The aim here is to find the pressure at which HfSn3F10 (Pmmm) has a band gap of 4.002 eV, give or take 0.010 eV, using calculations with PBE0@PBE in GPAW. Before any of these values were calculated, the structures were relaxed using PBE. Only certain settings are open to the calculations here, namely 0, 3, 6, 9 and 12 GPa.

The opening run is made at 0 GPa and returns 4.062 eV. The search began at an extreme setting, and the result came out too high. That leaves settings on one side only. Trying 6 GPa next gives 3.942 eV.

A straight line through the last two runs reaches the target at about 3.0 GPa. The nearest available setting is 3 GPa, which gives 3.996 eV. Close enough to the target of 4.002 eV, that result ends the search.